For ZrP (rock salt), the density is to reach 5.45 g/cm³, within 0.01 g/cm³. The pressure needed for this is found with LAK calculations in VASP 6.6.1. The available runs are limited to 0, 2.5, 5 and 7.5 GPa.

Starting at 0 GPa, the value is 5.35 g/cm³.

The next run uses 5 GPa and gives 5.54 g/cm³. This choice follows from the last result, which was too low, and from the fact that pressure raises the density.

By a linear estimate from the last two runs, the target lies at about 2.6 GPa. The next run is at 2.5 GPa, the closest setting. It gives 5.45 g/cm³.

That is within the tolerance, so no further run is needed.

All runs described above are collected in the following table. They appear in the order of calculation.

```
pressure (GPa)  density (g/cm³)
0                          5.35
5                          5.54
2.5                        5.45
```